We want the volume per atom of GaAg2BS4 (I-4) to come to 20.0 Å³, give or take 0.2 Å³, and we look for the share of S replaced by Se that does this. Each run is an r2SCAN calculation in the unnamed code. We can only run the calculation at the following settings: 0, 25, 50, 75 and 100 %.

At 75 %, the starting point, the result is 21.0 Å³. Too high. With only one point we do not yet know which way to move, so we run at 100 % and get 22.0 Å³. From the last two runs, a straight line suggests 50 %. We take the nearest available setting, 50 %, and obtain 20.3 Å³. The last step went the right way but not far enough, so we go further, to 25 %. This gives 19.5 Å³. Here the search ends without a match. The results for 25 % and 50 % lie on either side of 20.0 Å³, and both are outside the tolerance. The better of the two is 50 %, at 20.3 Å³. Linear interpolation puts the target at about 41 %.